# Tuning the electron affinity of Ca2ZrSnS6 (P2_1/c) through the thickness of a film with (010) faces

The question for Ca2ZrSnS6 (P2_1/c) is this: at which thickness of a film with (010) faces does its electron affinity come to 4.59 eV, within 0.02 eV? Calculations with PBE0@PBE in GPAW will tell us. The geometries entering these calculations come from a prior relaxation with PBEsol. In answering this, we are restricted to the settings at which a run can be made, namely 3.5, 7, 10.5 and 14 Å.

At 3.5 Å, the first calculation gives a value of 3.45 eV. A value that is too low at an end of the range tells us which way to go, since settings exist on one side only. The next step is 7 Å, and this run gives 3.98 eV. The last step went in the right direction but not far enough, so we move further on, to 10.5 Å. It gives 4.52 eV. Going on in the same direction, to 14 Å, because the last step did not go far enough, we obtain 4.58 eV. This meets the target of 4.59 eV within the tolerance, which brings the search to an end.